# Using the biaxial strain in its plane to reach a given film height for BiSbS3 (single layer)

At what biaxial strain in its plane does the film height of BiSbS3 (single layer) reach 6.63 Å, to within 0.01 Å? We answer this with calculations using PBE in VASP. The set of available settings is limited to -1.6, -0.8, 0, +0.8 and +1.6 %.

The first run, at 0 %, gives 6.58 Å. Since the value is too low and one run cannot indicate the direction, we try −0.8 % next. This gives 6.63 Å. This is within the tolerance, so the search stops here.